The question taken up next concerns MgS (rock salt): which pressure gives it a width of the top valence band of 2.31 eV, to within 0.01 eV? It is settled by calculations with PBE in the unnamed plane-wave code. Calculations are available at -2, -1, 0, 0.9, 2.1, 4.5, 9, 15, 22.5 and 30 GPa and at no other settings.

The first run, at −2 GPa, gives 2.24 eV. Since the first run sat at a limit of the range and undershot, the remaining candidates all lie on one side. Of these, 0 GPa comes next, with a result of 2.31 eV. With this result inside the tolerance, the search stops here, having taken two runs.